At what pressure does the density of Ga (Cmce) reach 6.4 g/cm³, within 0.1 g/cm³? Calculations with PET-OMat-S in UPET 0.3.1 answer this. Only 0, 2, 4 and 8 GPa are open to calculation.

Start at 0 GPa. This gives 5.7 g/cm³. The value so far is too low. Since pressure raises the density, the next setting is 2 GPa. It gives 5.9 g/cm³.

By a linear estimate, the target lies at about 7.0 GPa. The closest available setting is 8 GPa, and it gives 6.4 g/cm³. The target is 6.4 g/cm³, and this result lies within the tolerance. We stop here.

All runs described above appear below, in order.

```
pressure (GPa)  density (g/cm³)
0                           5.7
2                           5.9
8                           6.4
```